Matching a set formation energy within a group of crystals that contain lead

Which of 11 crystals that contain lead has a formation energy of -1.287 eV/atom, within 0.090 eV/atom? The formation energy is calculated with PBE in VASP, one candidate at a time. Each candidate's mean atomic mass is known beforehand and given below.

```
candidate,structure,mean atomic mass (u)
SiGe2PbO8,P2,42.4
Ca2MgGe2Pb,I-4,76.2
NdCo2Pb2,P4/nmm,135.3
K2PbAs2,Ibam,87.0
Ni8Pb2Sb,P4/mmm,91.4
Ca2TiPbO6,Amm2,43.1
SrTiSnPbS6,F-43m,65.4
ZrHfPb2O6,R3m,78.0
TiPbTeO2,P4/mmm,82.9
ZrNbPb2O6,P4mm,69.5
CdPbSeS,Cm,107.7
```

For crystals that contain lead, earlier results link a higher mean atomic mass mostly to a higher formation energy. The next candidate is picked accordingly. The first run, for ZrHfPb2O6, gives -2.547 eV/atom. The result is too low. CdPbSeS, with the higher mean atomic mass of 107.7 u, follows and gives -0.502 eV/atom. A straight line through the last two results puts the target at a mean atomic mass of about 96.3 u. Nearest among those left is Ni8Pb2Sb (91.4 u), which gives 0.095 eV/atom. The result for Ni8Pb2Sb moved away from the target, against the rule of thumb, so mean atomic mass is not all that counts. The search continues. To come down, the search turns to a lower mean atomic mass: TiPbTeO2 (mean atomic mass 82.9 u) yields -1.276 eV/atom. This crystal is therefore the answer, found after four runs.